This search aims to identify, among 8 crystals of three elements, one whose density equals 14.48 g/cm³ within 0.30 g/cm³. The density of each candidate is computed individually with PBEsol in VASP.

The candidates are listed below together with their mean atomic mass, which is known in advance.

```
candidate	structure	mean atomic mass (u)
SICl	R-3	64.8
TiCO4	F-43m	20.6
Ta2Si3Ge	C2	86.5
ZnBeSe2	P3m1	58.1
TaInC2	P6_3mc	79.9
HfTiN2	Pmmn	63.6
In2BN3	Cmc2_1	47.1
AlPt2Mo	Pmm2	128.3
```

Earlier results for crystals of three elements show that those with a higher mean atomic mass mostly have a higher density. This guides the choice of candidates.

The first candidate is TaInC2, with a calculated density of 8.81 g/cm³.

This is below the target, so a crystal with a higher mean atomic mass is taken next. The choice is AlPt2Mo, whose mean atomic mass is 128.3 u, and it gives 14.45 g/cm³.

With this result inside the tolerance, the search identifies this crystal as the one sought.